Selecting one of the crystals that contain lead by its formation energy

Among 10 crystals that contain lead, the aim is to find one whose formation energy is -0.6437 eV/atom, within 0.0800 eV/atom. Each candidate is calculated in turn with r2SCAN using VASP.

The table below lists the volume per atom of every candidate, taken from earlier calculations.

```
candidate	structure	volume per atom (Å³)
InAgPb2	P-6m2	28.191
MoPbO4	I4_1/a	14.969
Ag2GePbO4	P-6m2	15.914
Zn3Pb3Te5Se	P3m1	35.101
PbBiSbTe4	I-4m2	35.903
BaPb5	P6/mmm	33.317
ZrSnPb2Se6	Cm	33.852
LaTiAlPbO6	F-43m	11.514
FePb2	I4/mcm	22.934
SiPb2O4	I4/mmm	12.999
```

In earlier results for crystals that contain lead, volume per atom and formation energy have mostly risen together, a larger volume per atom going with a higher formation energy. This helps decide which candidate to try. Starting with BaPb5, the formation energy comes out at -0.3339 eV/atom. The result is above the target. The next candidate, InAgPb2, has a smaller volume per atom of 28.191 Å³ and gives 0.0768 eV/atom. The result for InAgPb2 moved away from the target, against the rule of thumb, so the volume per atom is not all that counts. The search continues. To bring the value down, a crystal with a smaller volume per atom is chosen: FePb2, at 22.934 Å³. It gives 0.2667 eV/atom. The result for FePb2 does not follow the rule of thumb and lies further from the target. Other factors besides the volume per atom play a part, and the search goes on. To bring the value down, a crystal with a smaller volume per atom is chosen: Ag2GePbO4, at 15.914 Å³. It gives -0.6892 eV/atom. With this result the target is met, and the search among the crystals is complete.